Matching a target volume per atom in Ge4SN4O (Cm) through the strain along [010] under uniaxial stress

The question is at which strain along [010] under uniaxial stress the volume per atom of Ge4SN4O (Cm) reaches 14.92 Å³, within 0.02 Å³. I answered it with calculations using SevenNet-0 in SevenNet. As for the grid, it covers -2, -1, 0, +1 and +2 % and nothing in between, since no other settings could be run.

I began at 0 % and got 15.01 Å³. So far the result is too high, and stretching a crystal usually gives it more volume. That points to -2 %, and running it gave 14.81 Å³. A straight line through the last two runs reaches the target at about -0.9 %. The nearest available setting is -1 %, which gives 14.91 Å³. That is within tolerance of the target, so the search stops here.